Search over pressure for a target shortest interatomic distance of Ti2AlN (P6_3/mmc)

The question was at which pressure the shortest interatomic distance of Ti2AlN (P6_3/mmc) reached 2.069 Å, within 0.001 Å. I answered it with calculations using PBEsol in the unnamed code. The calculations could only be run at -2, -1, 0, 0.3, 0.7, 1.5, 3, 7.5 and 10 GPa.

I started at 3 GPa, which gave 2.054 Å. With the result too low, I used the fact that pressure usually brings the atoms closer together to pick the side of the next step. 1.5 GPa gave 2.058 Å.

A linear estimate from the previous two points gave about -2.63 GPa. I ran the nearest available setting, -2 GPa, which gave 2.068 Å. That matched the target of 2.069 Å within the tolerance, so I stopped.